### Finding a crystal with a given shear modulus among crystals of four elements

Here the question is which of 9 crystals of four elements reaches a shear modulus of 12.56 GPa within 2.00 GPa, answered by calculating one candidate at a time with PET-MAD-S 1.6 in UPET 0.3.1. Earlier calculations provide the volume per atom of each candidate, as given in the table below.

| candidate | structure | volume per atom (Å³) |
|---|---|---|
| KSc2AgS4 | P2/m | 21.4 |
| AlIn4Sb2As3 | Cm | 29.6 |
| BeAg2SnSe4 | I-42m | 24.5 |
| Al2Ga2B3As7 | I-4m2 | 18.7 |
| Si3GeSn2N8 | Pm | 12.5 |
| CsLiTeO4 | I-4 | 20.5 |
| KSr2AsBr2 | P-6m2 | 34.0 |
| ZrGeSn3C3 | R3m | 18.9 |
| In5BiSb3P | R3m | 33.6 |

In earlier results for crystals of four elements, a larger volume per atom usually came with a lower shear modulus. Candidates were selected with this in mind.

First in line is In5BiSb3P, yielding 21.20 GPa. The value lies above the target. The search therefore moves to KSr2AsBr2, whose volume per atom of 34.0 Å³ is larger, and obtains 14.44 GPa. This crystal is therefore the one sought, and the search ends here.